This part concerns YScGaN3 (P3m1). Using PBEsol calculations in CP2K 2026.2, I search for the biaxial strain in the (0001) plane at which its mean nearest-neighbour distance is 2.2137 Å, give or take 0.0020 Å. Runs are possible only at -3.6, -2.4, -1.2 and 0 %, so the answer has to come from these settings.

I started at 0 %, which gives 2.2450 Å.

The value so far was too high. Since stretching a crystal usually moves its atoms apart, I moved to -2.4 %, on the side this points to, and obtained 2.2146 Å.

With that, the target of 2.2137 Å is met within the tolerance, after two runs in total.